### Matching a required density within a set of crystals of three elements

A density of 4.5 g/cm³, with a tolerance of 0.1 g/cm³, is to be found among 11 crystals of three elements. Each candidate is calculated separately with rVV10 in the unnamed code.

The known values of mean atomic mass for all candidates are given in the following table.

| candidate | mean atomic mass (u) |
|---|---|
| GeSnO4 (P-3m1) | 42.6 |
| ScInTe3 (Cmc2_1) | 108.5 |
| CdSnSe2 (P4mm) | 97.3 |
| ZrSeS (Cm) | 67.4 |
| TiVTe4 (P2/m) | 101.5 |
| SiSBr2 (C2/m) | 55.0 |
| Pb3TeO6 (Cmcm) | 84.5 |
| Mo2Te3S (Cm) | 101.1 |
| MgSc2Se4 (R-3m) | 61.4 |
| TeH6C8 (P2_1) | 15.3 |
| Cu2GeCl6 (R-3) | 45.8 |

For crystals of three elements, earlier results show that a higher mean atomic mass mostly goes with a higher density. This was used to guide the choice. The first candidate is TeH6C8, for which a density of 2.2 g/cm³ is obtained. As the result is below the target, MgSc2Se4 was chosen next for its higher mean atomic mass (61.4 u). This gives 3.6 g/cm³. A linear estimate from the last two results places the target near a mean atomic mass of 91.0 u. The closest remaining candidate is CdSnSe2, at 97.3 u, which gives 5.7 g/cm³. The linear estimate based on the last two points gives a mean atomic mass of about 76.8 u. Among the candidates not yet calculated, Pb3TeO6 is closest at 84.5 u. It gives 6.7 g/cm³. Contrary to the rule of thumb, Pb3TeO6 moved the result away from the target. Mean atomic mass alone does not decide the outcome, and the search goes on. To bring the result down, ZrSeS was tried, having a lower mean atomic mass of 67.4 u. It gives 4.5 g/cm³. This is therefore the crystal that was being looked for, with the target of 4.5 g/cm³ met within tolerance.